Search over biaxial strain in the (010) plane for the wanted volume per atom of CoNi2PtSi2Ge2 (Pm)

For CoNi2PtSi2Ge2 (Pm), we are looking for the biaxial strain in the (010) plane that gives a volume per atom of 13.149 Å³ within 0.007 Å³. Each run is a PBEsol calculation in VASP 6.6.1. For now, the set of settings we can run is limited to -1.5, -1, -0.5 and 0 %.

First up is the run at -1.5 %, which gives 13.014 Å³.

Our current value is too low, and stretching a crystal usually gives it more volume. That tells us which side to search, so the next setting was -1 %, giving 13.061 Å³.

From the last two points, a straight line hits the target at roughly -0.06 %. The closest setting on offer is 0 %, with a result of 13.146 Å³.

We are now within the tolerance of the target, so no further runs are needed. In total the search took three runs.

The runs above are summed up in the table that follows, in the order we ran them.

\begin{tabular}{lr}
\hline
strain (\%) & volume per atom (Å³) \\
\hline
-1.5 & 13.014 \\
-1 & 13.061 \\
0 & 13.146 \\
\hline
\end{tabular}